**Which pressure gives AlB2PN2 (P-6m2) the wanted volume per atom**

For AlB2PN2 (P-6m2), we vary the pressure and calculate the volume per atom with PBE+D3(BJ) in ABINIT until it meets 11.86 Å³, within 0.05 Å³. Only the settings 0, 1, 2 and 3 GPa are available for runs.

The first run, at 2 GPa, gives 12.14 Å³.

Because pressure lowers the volume per atom, a result that is too high points to 3 GPa as the next setting. That run gives 11.87 Å³. That is within the tolerance, which ends the search after two runs.